Sc2InN3 (P-3m1): reaching a target birefringence by varying the strain along [0001] under uniaxial stress

We vary the strain along [0001] under uniaxial stress for Sc2InN3 (P-3m1). The goal is a birefringence of -0.029, within 0.004. The calculations use r2SCAN+D3(BJ) in the unnamed code. The crystal structures were relaxed beforehand with r2SCAN. The calculations can be done only at -2, -1, 0, +1 and +2 %.

At 0 %, the first run gives -0.049. Too low so far. A single run cannot show the direction. We therefore try +2 %, which gives -0.009.

The last two runs give a linear estimate of about +1.0 %. The nearest available setting is +1 %. There we get -0.029. The result agrees with -0.029 within the tolerance. The search ends after three runs.

Every run from this section appears in the following table. The rows follow the order of the runs.

| strain (%) | birefringence, extraordinary less ordinary index |
|---|---|
| 0 | -0.049 |
| 2 | -0.009 |
| 1 | -0.029 |